### Zn3Ag (P-6m2): reaching a target mean nearest-neighbour distance by varying the biaxial strain in the (0001) plane

The question here is at which biaxial strain in the (0001) plane the mean nearest-neighbour distance of Zn3Ag (P-6m2) reaches 2.7394 Å, within 0.0010 Å. Calculations with optB88-vdW in CP2K 2026.2 answer it. Keep in mind that we can only run the calculations at 0, +1.2, +2.4 and +3.6 %, so the answer has to be one of those settings.

The first run, at 0 %, gives 2.7524 Å.

Starting at an extreme setting has a useful consequence here: the value was too high, so every remaining candidate lies on the same side. The next run used +1.2 % and returned 2.7463 Å.

From the last two runs, a linear estimate gives about +2.6 %. Taking the nearest available setting, +2.4 %, the result is 2.7389 Å.

This result is within the tolerance, which ends the search.